The task is to find the pressure giving TiAl (P4/mmm) a Poisson's ratio of 0.2579, to within 0.0010. Runs are done with PBEsol in Quantum ESPRESSO. Only the settings 0, 2, 4, 6 and 8 GPa are available for runs.

We start at 6 GPa and obtain 0.2712.

This is too high, and one run does not show which way to go, so a second run follows at 8 GPa. It gives 0.2761.

A straight line through the last two runs reaches the target at about 0.6 GPa. The nearest available setting, 0 GPa, gives 0.2519.

By a straight line through the last two points, the target lies near 2.0 GPa. At 2 GPa, the closest available, the result is 0.2584.

This is close enough to the target, and the search ends after four runs.